We ask at which strain along [100] under uniaxial stress the minimum direct gap of GaCuTe2 (I-42d) reaches 1.050 eV, within 0.004 eV. We answer this with TASK calculations in GPAW. The crystal structures were relaxed beforehand with HSE06. Calculations are available only at -1.5, 0, +1.5 and +3 %.

The first run, at 0 %, gives 1.081 eV. The result lies above the target. A second run at +1.5 % is needed to find the direction. It yields 1.050 eV. The result 1.050 eV at +1.5 % lies within the tolerance. The search ends after two runs.